### Which of the crystals that contain oxygen has the wanted minimum direct gap

Using r2SCAN+D3(BJ) in VASP 6.6.1, I went through 12 crystals that contain oxygen one at a time to find one with a minimum direct gap of 2.795 eV, allowing 0.300 eV. The volume per atom of each candidate was already known from earlier calculations:

```
candidate	volume per atom (Å³)
MgSn5O6 (P4mm)	17.3
LiAlO2 (R-3m)	7.8
MgGeO3 (P4mm)	11.1
H2SeO3 (P1)	10.6
SrSnO3 (I4/mcm)	13.2
CdAl2O4 (spinel)	10.4
SnO2 (P6_3mc)	12.8
ZnCdSn2O4 (Imm2)	16.4
NaNbSe2O7 (Cmcm)	13.6
BPO4 (I-4)	10.3
Al2O3 (R-3)	8.8
SnO2 (rutile)	12.1
```

Earlier results for crystals that contain oxygen showed that those with a larger volume per atom mostly had a smaller minimum direct gap, so I used that to guide the choice.

The search began with Al2O3, for which I got 7.073 eV. Too high, so I moved to a larger volume per atom and tried NaNbSe2O7, whose volume per atom is 13.6 Å³. The result was 2.834 eV. That matched the target of 2.795 eV within the tolerance, which made this crystal the answer.